Suppose we need a crystal with a maximum zone-centre phonon frequency without LO shift of 677 cm⁻¹, within 4 cm⁻¹, and we have 11 crystals that contain hafnium to choose from. The maximum zone-centre phonon frequency without LO shift is calculated with PET-MAD-S 1.6 in UPET, one candidate at a time. The table below lists the bulk modulus of all candidates, taken from calculations done earlier.

| candidate | structure | bulk modulus (GPa) |
|---|---|---|
| Hf3Mo3CN5 | P2/m | 251.3 |
| Y2Hf3PC4 | R3m | 145.9 |
| Hf2Ta3C5 | I4/mmm | 241.9 |
| Hf2TiCN2 | Pm | 230.4 |
| HfTiN2 | C2/m | 229.9 |
| Zr2HfV2N5 | R-3m | 247.4 |
| HfNbCN | P3m1 | 272.4 |
| HfTi5N6 | P-6m2 | 254.7 |
| Hf2SiGeO8 | C2/m | 247.7 |
| HfCd2GeO6 | R3 | 161.3 |
| ZrHf3CN3 | Pmm2 | 218.4 |

A helpful pattern comes from earlier results for crystals that contain hafnium: when the bulk modulus is higher, the maximum zone-centre phonon frequency without LO shift is mostly higher too. We use this to decide where to look.

1. For Y2Hf3PC4, the first candidate, the result is 604 cm⁻¹.
2. To bring the value up toward the target, we pick a crystal with a higher bulk modulus, namely HfCd2GeO6 with 161.3 GPa. It yields 679 cm⁻¹.

This crystal therefore meets the target of 677 cm⁻¹ within the tolerance, and the search stops after two runs.